Candidates: 9 crystals that contain oxygen. Target effective electron mass: 0.504 mₑ, within 0.010 mₑ. Method: LDA in SIESTA, one candidate at a time. The structures were relaxed beforehand with r2SCAN. Earlier calculations give the band gap of each candidate:

| candidate | structure | band gap (eV) |
|---|---|---|
| ZrSnO4 | Pnc2 | 2.906 |
| SrHfSi3O9 | P-6c2 | 4.720 |
| ZrSi2O6 | C222 | 4.964 |
| HfSiGeSnO8 | I-4m2 | 0.734 |
| Mg6CdO7 | I4/mmm | 1.450 |
| ScAl4GaIn2O12 | P1 | 2.317 |
| GeC3O8 | C2 | 4.236 |
| Sr2ZrSnO6 | I4/m | 3.894 |
| TaNbAg2O6 | R-3 | 1.405 |

The choice is guided by earlier results for crystals that contain oxygen. There, a larger band gap usually means a larger effective electron mass.

First up: ScAl4GaIn2O12, with a calculated effective electron mass of 0.335 mₑ. That is too low. The next candidate has a larger band gap: Sr2ZrSnO6, at 3.894 eV. It gives 0.497 mₑ. This is the crystal sought. The search ends after two runs.